**Finding a crystal with a given density of states near the Fermi level among crystals that contain strontium**

Among 10 crystals that contain strontium, we looked for one with a density of states near the Fermi level of 0.25 states/eV per atom, allowing 0.02 states/eV per atom, and evaluated the candidates one by one with PBEsol in CP2K 2026.2. For each candidate the volume per atom is already known from earlier calculations:

| candidate | structure | volume per atom (Å³) |
|---|---|---|
| Sr2HgPt | R3m | 35.4 |
| SrSi | Cmcm | 26.9 |
| SrCu2Si2 | I4/mmm | 17.0 |
| Sr2ZrRuO6 | I4/m | 13.0 |
| Sr2LiPt | R3m | 32.0 |
| SrAlGa | P-6m2 | 26.4 |
| Sr2MgReS6 | Fm-3m | 21.9 |
| SrAlGe | P-6m2 | 25.6 |
| BaSrNb2O6 | P4/mmm | 13.5 |
| Sr2Ti2As2OF2 | I4/mmm | 17.6 |

The choice is guided by earlier results for crystals that contain strontium, in which a larger volume per atom mostly came with a higher density of states near the Fermi level.

The first candidate is SrSi, whose density of states near the Fermi level comes out as 0.37 states/eV per atom.

The value is above the target, and the next candidate therefore has a smaller volume per atom. For Sr2MgReS6, with 21.9 Å³, the result is 0.65 states/eV per atom.

With Sr2MgReS6 the value moved the wrong way, so the volume per atom is not the only factor at work, and we carried on with the remaining candidates. Since the result is too high, we chose BaSrNb2O6, whose volume per atom is smaller at 13.5 Å³, and obtained 0.25 states/eV per atom.

The result falls within the tolerance, so this is the crystal the search was looking for.